Which of 14 films that contain nitrogen has a density of states near the Fermi level of 0.621 states/eV per atom, within 0.020 states/eV per atom? Candidates are calculated one after another with r2SCAN, run in VASP.

Earlier calculations give the following values of mean nearest-neighbour distance for the candidates.

| candidate | crystal structure | film | mean nearest-neighbour distance (Å) |
|---|---|---|---|
| ThN(001) | rock salt | 7.7 Å | 2.5217 |
| MgTaN2(110) | P4/mmm | 10.9 Å | 2.1118 |
| Hf6CN5(100) | C2/m | 6.8 Å | 2.1989 |
| BaN2(010) | C2/c | 8.7 Å | 1.7020 |
| WMoN2(11-20) | P-6m2 | 4.3 Å | 2.0802 |
| ZrTi2N3(100) | C2/m | 19.6 Å | 2.1096 |
| ZrN(001) | rock salt | 15.9 Å | 2.2600 |
| ZrHf2CN2(110) | I4mm | 9.1 Å | 2.1882 |
| ZrV2N3(10-10) | P-3m1 | 10.5 Å | 2.0024 |
| ScTaN2(11-20) | P6_3/mmc | 7.6 Å | 2.0965 |
| ZrTiN2(110) | P4/mmm | 8.8 Å | 2.1121 |
| TiAlN2(11-20) | R-3m | 5.8 Å | 1.9617 |
| TaNbCN(11-20) | P3m1 | 7.5 Å | 2.0947 |
| TiMoN(110) | I4_1md | 4.4 Å | 1.9598 |

Previous results for films that contain nitrogen indicate that a larger mean nearest-neighbour distance mostly comes with a lower density of states near the Fermi level. Candidates were chosen with this in mind.

For ZrTiN2(110), taken first, the density of states near the Fermi level is 0.428 states/eV per atom.

Below target, so the next candidate has a smaller mean nearest-neighbour distance: TiMoN(110) at 1.9598 Å, giving 0.885 states/eV per atom.

A straight line through the last two results puts the target at a mean nearest-neighbour distance of about 2.0478 Å. Of those left, WMoN2(11-20) comes nearest (2.0802 Å) and gives 0.621 states/eV per atom.

The crystal sought has been found.